I searched for the biaxial strain in the (0001) plane that gave LiCoO2 (R-3m) a density of 5.18 g/cm³ within 0.02 g/cm³, calculating each setting with PBEsol in VASP. The set of settings open to calculation was -1.2, 0, +1.2 and +2.4 %, and nothing else.

The starting point was 0 %, and the run there gave 5.15 g/cm³.

The result so far was too low, and stretching a crystal usually lowers its density. That pointed to -1.2 % as the next setting, which gave 5.23 g/cm³.

The target of 5.18 g/cm³ could not be reached with the available settings. It sat between the results for the adjacent settings -1.2 % and 0 %, neither of which was within the tolerance. 0 % was the closer one, at 5.15 g/cm³, and linear interpolation suggested about -0.4 %.